### The strain along [010] under uniaxial stress at which Co3NiSi8 (C2/m) attains a given uniaxial stress

The task is to find the strain along [010] under uniaxial stress that brings the uniaxial stress of Co3NiSi8 (C2/m) to -1.13 GPa, within 0.20 GPa, with PBEsol calculations in VASP. No settings other than -1, -0.5, +0.5 and +1 % were accessible to the calculations.

The first run, at +0.5 %, gives 1.10 GPa. The value so far is too high. Since more stretching needs more tensile stress, the next setting is -1 %, which gives -2.06 GPa. A linear estimate from the last two runs puts the target near -0.56 %. The closest setting available is -0.5 %, which gives -1.06 GPa. This falls within the tolerance, which concludes the search.

Each run described above appears in the table below, in the order carried out.

| strain (%) | uniaxial stress (GPa) |
|---|---|
| 0.5 | 1.10 |
| -1 | -2.06 |
| -0.5 | -1.06 |